Search over biaxial strain in the (001) plane for a target strain normal to the plane in ZrHfMo2N4 (Pmm2)

We looked for the biaxial strain in the (001) plane at which ZrHfMo2N4 (Pmm2) has a strain normal to the plane of 1.5 %, to within 0.1 %, using PBEsol in VASP. Calculations could be set up at -2, -1, +1 and +2 % and at no other settings.

The search began at +1 %. The result was -0.7 %.

Because a crystal that is stretched in a plane usually gets thinner across it and the last result was too low, the next setting followed directly: -2 %. Its run gave 1.4 %. This was within the tolerance, so the search ended after two runs.